Which of 8 crystals that contain palladium has a band gap of 2.1 eV, within 0.2 eV, is determined by calculating the band gap for one candidate at a time with HSEsol in VASP. Structural relaxation had been carried out separately, with PBEsol, prior to these calculations. The mean atomic mass is already known for each candidate and is listed below.

\begin{tabular}{lr}
\hline
candidate & mean atomic mass (u) \\
\hline
Rb2Pd3S4 (Fmmm) & 69 \\
PdPt3Se4S4 (P-1) & 95 \\
Cs2PdI6 (Fm-3m) & 126 \\
HgPdP4 (Pc) & 72 \\
Cs2PdF6 (Fm-3m) & 54 \\
ZnPdP4 (Pc) & 49 \\
ScPdSb (half-Heusler) & 91 \\
CsKPdF6 (F-43m) & 44 \\
\hline
\end{tabular}

Earlier results for crystals that contain palladium show that those with a higher mean atomic mass mostly have a smaller band gap. For crystals that contain palladium, this is used to guide the choice. The first candidate is PdPt3Se4S4, with a calculated band gap of 1.4 eV. With the result too low, ScPdSb is calculated next, as its mean atomic mass of 91 u is lower. The value obtained is 0.5 eV. A step away from the target is seen for ScPdSb, against the rule of thumb. The mean atomic mass is thus not all that matters. The search is resumed. As the last value lies below the target, Rb2Pd3S4, with a lower mean atomic mass of 69 u, follows. It yields 2.2 eV. This is the crystal that was looked for. The search is concluded after three runs.